Finding the right biaxial strain in the (0001) plane for a chosen Fermi velocity in GaBBi2 (P3m1)

We look for the biaxial strain in the (0001) plane that gives GaBBi2 (P3m1) a Fermi velocity of 3.71 ×10⁵ m/s, within 0.04 ×10⁵ m/s. Each run is a PBE calculation in GPAW 26.7.0. Runs were possible at a fixed set of settings only. These were -0.8, 0, +0.8 and +1.6 %.

At +0.8 %, the calculation gives 3.92 ×10⁵ m/s. That is too high. One run does not show which way to go, so we try -0.8 %. It gives 4.43 ×10⁵ m/s. Fitting a straight line to the last two runs gives about +1.46 %. So the next run is at +1.6 %. It gives 3.71 ×10⁵ m/s. That is within the tolerance, and the search ends.

All of these runs are collected in the table below. They appear in the order they were made.

| strain (%) | mean Fermi velocity (×10⁵ m/s) |
|---|---|
| 0.8 | 3.92 |
| -0.8 | 4.43 |
| 1.6 | 3.71 |